Finding the thickness of a film with (010) faces at which ZnCd3Se2S2 (Cm) reaches a chosen band gap

Our question concerns ZnCd3Se2S2 (Cm): what thickness of a film with (010) faces brings its band gap to 1.803 eV, give or take 0.040 eV? To find out, we run PBEsol calculations in GPAW. The set of possible settings is fixed: runs can be made at 4.1, 6.2, 8.3 and 10.3 Å, but not at any other value.

Our first run is at 10.3 Å, and it comes out at 1.658 eV. Run one took an extreme setting and fell short. Settings on one side are all that is left. Trying 6.2 Å gives 1.979 eV. Because the target falls between the results for 6.2 Å and 10.3 Å, we move to 8.3 Å, between these two settings, and get 1.812 eV. The result is within the accepted tolerance, so we can stop.